**Biaxial strain in the (001) plane and the volume per atom of In2AsP (P-4m2)**

Task: find the biaxial strain in the (001) plane at which In2AsP (P-4m2) has a volume per atom of 27.225 Å³ (tolerance 0.030 Å³). Method: GFN1-xTB, in tblite. Given: calculations can be carried out at -1.2, 0, +1.2 and +2.4 % and at no intermediate or further setting.

Starting at +2.4 %: 27.644 Å³.

The value is too high. Given that stretching a crystal usually gives it more volume, the appropriate next setting is +1.2 %. The run with +1.2 % gives 27.454 Å³.

Estimate (straight line, last two runs): -0.2 %. Available setting closest to it: 0 %, with 27.244 Å³.

The result lies within the tolerance around the target 27.225 Å³. The search stops after three runs.